The biaxial strain in the (0001) plane at which AlBAs2 (R3m) attains a chosen phonon-limited hole mobility at 300 K

We ask at which biaxial strain in the (0001) plane the phonon-limited hole mobility at 300 K of AlBAs2 (R3m) reaches 600.9 cm²/(V s), within 6.0 cm²/(V s), and answer this with PBEsol calculations in Quantum ESPRESSO 7.5. The mobility also draws on other calculations: HSE06 bands from VASP, and GGA electron–phonon couplings from Quantum ESPRESSO. Runs are available at -0.8, 0, +0.8 and +1.6 % and at no other settings.

The first run, at 0 %, gives 632.4 cm²/(V s). Since the result is too high and one run alone does not show the direction, a second run followed at +0.8 %. It yields 596.7 cm²/(V s).

This is within the tolerance of the target value, so the search ends here after two runs. For exactly 600.9 cm²/(V s), interpolating between the runs gives a setting of about +0.706 %.